The task is to find the biaxial strain in the (010) plane at which InS (C2/m) has a minimum direct gap of 1.207 eV, within 0.020 eV. For this, calculations are made with PBE+D3(BJ) in Quantum ESPRESSO 7.5. Runs are restricted to a fixed set of settings, namely 0, +1, +2 and +3 %.

First, the calculation is run at +1 %, giving 1.355 eV.

Here the result lies too high. To find out which way to go, a second run is needed, and it is made at +2 %. A value of 1.217 eV is obtained.

The target is therefore met within the tolerance, and the search ends here after two runs.